# The pressure at which Ru (hcp) attains a prescribed lattice parameter a

The question is at which pressure the lattice parameter a of Ru (hcp) reaches 2.677 Å, within 0.002 Å. It is answered by calculations with PBE in Quantum ESPRESSO 7.5. At settings other than 0, 4, 8 and 16 GPa, no runs could be done.

A first run is made at 0 GPa. It gives 2.720 Å. The current result is too high, and pressure usually shortens the lattice parameters. This fixes the side on which the next setting is chosen. At 4 GPa the calculation gives 2.708 Å. A straight line through the last two runs reaches the target at about 14.3 GPa. The nearest available setting is 16 GPa, which gives 2.676 Å. This result is close enough to the target of 2.677 Å, so the search stops here, after three runs in total.